Search among crystals that contain palladium for a target maximum atomic spin moment

Which of 16 crystals that contain palladium has a maximum atomic spin moment of 2.612 μB, within 0.100 μB? The maximum atomic spin moment is calculated with LDA in SIESTA, one candidate at a time. Structural relaxation had been carried out earlier with PBE, not with the method of these calculations.

Values of density of states near the Fermi level from prior calculations are available for all candidates:

| candidate | DOS within 0.2 eV of the Fermi level (states/eV per atom) |
|---|---|
| Fe2PdPt (Pmmm) | 0.704 |
| Fe2PdPt (P4/mmm) | 0.685 |
| Ni2PdPt (Pmmm) | 1.698 |
| Co2PdPtGe2 (P-6m2) | 1.038 |
| NiPd (R-3m) | 1.756 |
| Co2Pd (C2/m) | 1.109 |
| Fe2PdIr (P4/mmm) | 1.155 |
| Mn2Fe3Ni4Pd (P4mm) | 0.897 |
| Fe2PdPt (I4/mmm) | 0.700 |
| Fe2CoPd (P4/mmm) | 0.769 |
| NiPd5 (P-3m1) | 1.934 |
| FeCoPd2 (Pmm2) | 0.951 |
| Co5Pd (P-6m2) | 0.948 |
| FeNi3Pd3Pt (P-4m2) | 1.320 |
| FePd3 (Cu3Au type) | 0.872 |
| CoPdPtRu (Pmmm) | 1.678 |

Among crystals that contain palladium, a higher density of states near the Fermi level has in earlier results mostly gone with a smaller maximum atomic spin moment. The search makes use of this.

The calculation for CoPdPtRu, the first candidate, gives a maximum atomic spin moment of 1.559 μB. As the value is below the target, Fe2PdIr is tried next, having a lower density of states near the Fermi level (1.155 states/eV per atom). It yields 2.650 μB. This matches the target of 2.612 μB within the tolerance, so the search is complete.